Candidates from a set of 12 crystals of space group P4/nmm that contain copper are calculated in turn, with PBEsol in VASP, until one has an elastic constant C12 within 5.00 GPa of 122.85 GPa. Values of the formation energy from earlier calculations are given below for all candidates.

```
candidate  formation energy (eV/atom)
ZrCuSn2                       −0.4005
Cu2Sb                         −0.0041
BaCuSF                        −2.1147
TiCuW                         −0.1308
TiTaCu                        −0.0707
YCuAs2                        −0.8744
ZrCuPb2                       −0.0732
TiCuMo                        −0.1646
ZrAl2Cu                       −0.3390
CuW                            0.3500
NaCuS                         −0.6539
LaCuSb2                       −0.7581
```

For crystals of space group P4/nmm that contain copper, earlier results indicate that the elastic constant C12 is mostly higher where the formation energy is higher. This serves as a guide.

The search starts with NaCuS, which gives 22.57 GPa. Since the value is too low, the search moves to a higher formation energy. CuW, with 0.3500 eV/atom, gives 225.33 GPa. By a linear estimate from the last two results, the target corresponds to a formation energy near −0.1574 eV/atom. TiCuMo, with −0.1646 eV/atom, is the closest remaining candidate and gives 144.53 GPa. The last two results, taken on a straight line, point to a formation energy near −0.3027 eV/atom. The next candidate is therefore ZrAl2Cu, at −0.3390 eV/atom, which gives 74.26 GPa. The search yields no result. By the rule of the search and the values obtained so far, the required formation energy is between −0.3390 eV/atom and −0.1646 eV/atom. The candidates not yet tried all fall outside this range. The closest value, 144.53 GPa, belongs to TiCuMo.